# Control of transverse strain in ZrTi3N4 (Pm-3m) by strain along [001] under uniaxial stress

For ZrTi3N4 (Pm-3m), the strain along [001] under uniaxial stress is sought at which the transverse strain equals 0.433 % to within 0.040 %. Each run uses PBEsol in VASP. Calculations are available only at -2, -1, +1 and +2 %.

A first calculation at +2 % gives -0.391 %.

Given that a crystal that is stretched in one direction usually shrinks across it and that the present value is too low, the next run uses -1 %. Its result is 0.223 %.

A linear estimate from the last two runs places the target near -2.0 %. The closest setting that can be run is -2 %, and it gives 0.418 %.

The result lies within the tolerance, so the search stops here.